We want to find the strain along [100] under uniaxial stress at which Cs3Bi2 (C2/c) has a uniaxial stress of 0.05 GPa, within 0.01 GPa. The runs are done with PBEsol in VASP. Keep in mind that calculations are available only at -1, -0.5, +0.5 and +1 %, so the answer has to be one of these settings.

The calculation at +1 % comes out at 0.10 GPa.

So far the result is too high. Recall that more stretching needs more tensile stress. Following that, we try +0.5 % next and obtain 0.05 GPa.

That is within the tolerance, which ends the search after two runs.